The minimum direct gap of crystals of four elements and the search for a target value

The aim is to find which of 12 crystals of four elements has a minimum direct gap of 1.4 eV, within 0.1 eV. The minimum direct gap is calculated for one candidate at a time, with rSCAN in VASP. Before these calculations, all structures were relaxed with r2SCAN.

For all candidates, the mean atomic mass is known in advance. It is listed in the following table.

| candidate | structure | mean atomic mass (u) |
|---|---|---|
| SrTiAl2O6 | P4/mmm | 28.54 |
| YSc4InN6 | Amm2 | 38.97 |
| Ga3SbAsP | Imm2 | 72.80 |
| HfSi2PbO8 | P3 | 47.49 |
| Al2GaSb2As | Imm2 | 73.69 |
| Al5SbAs2P2 | R3m | 46.85 |
| Sr2ScNbO6 | P4/mmm | 40.91 |
| GaIn3Te2S2 | F222 | 91.69 |
| SrCaTi2O6 | Fm-3m | 31.94 |
| La2ZnNiO6 | R-3 | 49.79 |
| BaHfAl2O6 | P4/mmm | 46.58 |
| AlGa2InAs4 | Cm | 72.62 |

The choice of candidates rests on earlier results for crystals of four elements. In these, the minimum direct gap is mostly smaller where the mean atomic mass is higher.

The first candidate, GaIn3Te2S2, gives 0.2 eV. Being below the target, this calls for a candidate with a lower mean atomic mass. AlGa2InAs4, at 72.62 u, gives 0.6 eV. Line through the last two results: mean atomic mass ≈ 34.48 u. Nearest candidate left is SrCaTi2O6 at 31.94 u. It gives 2.3 eV. A straight line through the last two results puts the target at a mean atomic mass of about 53.48 u. Of the crystals left, La2ZnNiO6 comes nearest (49.79 u) and gives 1.4 eV. This crystal is therefore the one that was sought.